Calculations with PET-OMAD-S in UPET are used to find, among 8 crystals that contain magnesium, a crystal with a volume per atom of 17.873 Å³, within 0.500 Å³. The candidates are treated one at a time.

The mean atomic mass of each candidate is already known and is listed in the following table.

| candidate | mean atomic mass (u) |
|---|---|
| MgSiO3 (P2_1/c) | 20 |
| MgCN2 (I-42d) | 16 |
| Mg2Cd2HgSe4S (Pm) | 82 |
| Mg3ZnSe4 (P-43m) | 57 |
| Mg4PBr5 (P-62m) | 53 |
| MgAg2Au (Heusler) | 109 |
| MgSiAs2 (P3m1) | 51 |
| Mg5CdS6 (C2/m) | 36 |

The choice of candidates draws on earlier results for crystals that contain magnesium, which indicate that a higher mean atomic mass mostly goes together with a larger volume per atom.

As the first candidate, Mg2Cd2HgSe4S is calculated, yielding a volume per atom of 26.719 Å³. Since the result exceeds the target, the next candidate is chosen with a lower mean atomic mass. This is Mg5CdS6, with a mean atomic mass of 36 u, and its calculation yields 17.820 Å³. With this result, the crystal sought has been found, the target of 17.873 Å³ having been met after two runs.